To find which of 11 crystals that contain oxygen reaches an effective electron mass of 1.062 mₑ within 0.030 mₑ, we ran PBEsol+D3(BJ) calculations in GPAW, one candidate at a time. We did not relax the structures again. They had been relaxed earlier with r2SCAN. The table below lists the band gap of each candidate, taken from earlier calculations.

| candidate | band gap (eV) |
|---|---|
| Si2GeSnO8 (P3) | 2.999 |
| Na3LiO2 (Pn-3m) | 2.474 |
| Mg2Zn2SiSnO8 (Imm2) | 1.925 |
| ZnIn2SnO6 (R3) | 1.223 |
| Si3SnO8 (P-4m2) | 3.623 |
| Zn4SiSnO8 (F-43m) | 1.369 |
| Li8GeSnO8 (Amm2) | 3.250 |
| SiSn3O8 (P-4m2) | 1.946 |
| KLaSn2O6 (P4/mmm) | 1.479 |
| ZnGe2O3 (C2/m) | 1.880 |
| SrSnO3 (P6_3mc) | 2.398 |

Earlier results for crystals that contain oxygen showed that those with a larger band gap mostly have a larger effective electron mass. This guided the choice of candidates.

1. The first candidate was ZnIn2SnO6, and its effective electron mass came out as 0.173 mₑ.
2. The result fell short of the target, so we went to Si3SnO8, whose band gap of 3.623 eV is larger. It gave 1.040 mₑ.

This crystal met 1.062 mₑ, which ended the search after two runs.